Which strain along [100] under uniaxial stress gives Ge2BiSb3Te8 (Cm) a mean nearest-neighbour distance of 2.8218 Å, within 0.0005 Å, is determined here by calculations with PBEsol in the unnamed code. Runs could be performed at -2.4, -1.6, -0.8 and 0 % and at no other settings.

To begin with, a run at 0 % gives 2.8282 Å.

The value so far was too high. Since stretching a crystal usually moves its atoms apart, the next run moved to -1.6 %, which gave 2.8217 Å.

The result falls within the tolerance, which concluded the search.

For exactly 2.8218 Å, interpolation between the runs suggests about -1.575 %.